# Searching among crystals of space group I-42m that contain sulfur for a wanted lattice parameter a

There are 12 crystals of space group I-42m that contain sulfur to choose from. The target is a lattice parameter a of 5.415 Å, with a tolerance of 0.020 Å. The candidates are calculated one after another with HSE06 in VASP.

The table below shows the known mean atomic mass of each candidate.

| candidate | mean atomic mass (u) |
|---|---|
| Li2CdSnS4 | 47 |
| TiCu2HgS4 | 63 |
| GaCd2AgS4 | 66 |
| GaInAg2S4 | 66 |
| GaAgHg2S4 | 88 |
| GaCd2AuS4 | 77 |
| NaAlHg2S4 | 72 |
| Cu2ZnSnS4 | 55 |
| Mg2ScCuS4 | 36 |
| GaAg2BiS4 | 78 |
| Zn2GaCuS4 | 49 |
| GaCd2CuS4 | 61 |

Among crystals of space group I-42m that contain sulfur, a higher mean atomic mass mostly goes with a larger lattice parameter a. This is known from earlier results. It helps us choose the next candidate. The first candidate is TiCu2HgS4. Its lattice parameter a comes out as 5.515 Å. The value lies above the target. A crystal with a lower mean atomic mass is therefore next. This is Cu2ZnSnS4, at 55 u. The result is 5.424 Å. The target of 5.415 Å is met within the tolerance. The search over crystals took two runs.